Aim: among 13 crystals of space group Cm, find one with a band gap of 2.190 eV, within 0.100 eV. Candidates are calculated one by one with RPBE in Quantum ESPRESSO. Structures come from an earlier relaxation with PBEsol.

Known mean atomic mass of the candidates:

```
candidate	mean atomic mass (u)
ZnPbS2	84.17
NiPdPt6Si8	97.52
Hg2SeS	128.05
GaInN2	53.14
Zn2SeS	60.45
LaScNb2O8	41.47
LaScTa2O8	56.15
Sc2GaIn3N6	49.01
IrRu4	119.30
LaScTaNbO8	48.81
ZnSiO3	28.29
AlGa2P3	43.23
ScAlInN3	38.13
```

The choice is guided by earlier results for crystals of space group Cm: a higher mean atomic mass has mostly come with a smaller band gap.

First candidate: Hg2SeS, with a band gap of 0.000 eV.

The result is too low. Next comes Zn2SeS, whose mean atomic mass is lower (60.45 u). It gives 1.878 eV.

The linear estimate from the last two results is a mean atomic mass of about 49.22 u. The closest remaining candidate is Sc2GaIn3N6, at 49.01 u: 1.498 eV.

Against the rule of thumb, Sc2GaIn3N6 lands further from the target. The mean atomic mass alone does not decide the result, and the search continues. Since the result falls short of the target, the next candidate is chosen with a lower mean atomic mass. This is ScAlInN3, with a mean atomic mass of 38.13 u, and its calculation yields 2.122 eV.

This crystal fits the target, so the search stops here.